Using PBEsol in VASP 6.6.1, we calculate the electronic permittivity of one candidate after another from 12 crystals with the rutile structure until one comes within 0.10 of 5.23. Previous calculations provide the band gap of each candidate, and the table below gathers them together.

| candidate | band gap (eV) |
|---|---|
| HfO2 | 3.89 |
| CaBr2 | 4.35 |
| ZrO2 | 3.57 |
| BeF2 | 8.90 |
| SrCl2 | 5.24 |
| MgH2 | 3.48 |
| SnF2 | 2.48 |
| MgC2 | 2.32 |
| ThO2 | 4.11 |
| PbBr2 | 2.38 |
| PbF2 | 3.61 |
| CeO2 | 2.09 |

Within crystals with the rutile structure, earlier calculations suggest that a larger band gap usually comes with a lower electronic permittivity. That tendency guides which candidate is tried next.

The search begins with ThO2, for which the calculation gives 4.34. As the result lies below the target, the next choice is SnF2, with a smaller band gap of 2.48 eV. It gives 3.77. Contrary to the rule of thumb, SnF2 takes us further from the target. Clearly band gap is not the only factor, and we continue. Since the value falls short of the target, the next candidate should have a smaller band gap. This is CeO2, at 2.09 eV, which yields 6.32. Since the value exceeds the target, the next candidate should have a larger band gap. This is PbBr2, at 2.38 eV, which yields 5.21. The result fits the target, so this is the crystal in question. In all, four runs were made.